I look among 16 crystals of three elements for one with an effective hole mass of 1.452 mₑ within 0.050 mₑ, calculating each candidate in turn with MS2 in GPAW. Before these calculations, the structures were relaxed with r2SCAN.

Earlier calculations provide the minimum direct gap for each candidate, as follows.

\begin{tabular}{lrr}
\hline
candidate & structure & minimum direct gap (eV) \\
\hline
ScTaO4 & P-4m2 & 3.11 \\
TiSiC2 & P3m1 & 1.23 \\
Li2HgI4 & I-4 & 2.53 \\
SiCO4 & P321 & 6.58 \\
LuTaO4 & P-4m2 & 2.85 \\
Al2TeSe4 & I4/m & 2.13 \\
HfSnO4 & P-4m2 & 2.47 \\
Al4AsP3 & Pm & 2.20 \\
SnSiO4 & P321 & 2.71 \\
CsAu3Te2 & P-3m1 & 2.36 \\
ScAlO3 & cubic perovskite & 2.68 \\
LiGaSe2 & I-42d & 2.69 \\
Al2SbP & P3m1 & 0.85 \\
Ga3AlN4 & Cm & 2.57 \\
CdSnTe2 & R3m & 1.15 \\
ZrGeO4 & I-4m2 & 3.70 \\
\hline
\end{tabular}

My choice was guided by earlier results for crystals of three elements. In these, a larger minimum direct gap mostly comes with a larger effective hole mass. For LiGaSe2, the first candidate, I get 0.494 mₑ. Since the value is below the target, I choose ZrGeO4, whose minimum direct gap is larger at 3.70 eV. Its result is 4.740 mₑ. Drawing a straight line through the last two results, I expect the target at a minimum direct gap of about 2.92 eV. LuTaO4, with 2.85 eV, is nearest and gives 1.460 mₑ. With this result, the search is complete. This is the crystal I was after.